The question for this part of the work was at what biaxial strain in the (100) plane the minimum optical phonon frequency of FeSeS (Pmn2_1) comes to 170.0 cm⁻¹, within 0.6 cm⁻¹. We answered it with PET-OMAD-S calculations in UPET. Only the settings -2.4, -1.2, 0, +1.2 and +2.4 % were available for runs, and no values between them have been computed.

The search opened with a run at +1.2 %, which gave 157.3 cm⁻¹. That was lower than wanted, but one run could not show which way to go, so we probed at -1.2 % as well and found 163.0 cm⁻¹.

The value moved toward the target but did not reach it, so we pushed on to -2.4 % and obtained 170.0 cm⁻¹. Since this is within the tolerance, the search was complete.